Finding the biaxial strain in the (001) plane that gives Al4As3P (Pmm2) a chosen density

What biaxial strain in the (001) plane brings the density of Al4As3P (Pmm2) to 3.30 g/cm³? We accept anything within 0.01 g/cm³ and find it with PBEsol calculations in Quantum ESPRESSO 7.5. Keep in mind that runs are possible only at 0, +1, +2 and +3 %, and at no other setting.

First we try 0 %. The result is 3.39 g/cm³. The result is too high. It helps to recall that stretching a crystal usually lowers its density. Following that, we try +1 %, which gives 3.36 g/cm³. The linear estimate from the last two runs is about +3.0 %. We take +3 %, the nearest setting we have, which gives 3.30 g/cm³. This result is close enough to the target of 3.30 g/cm³, which ends the search.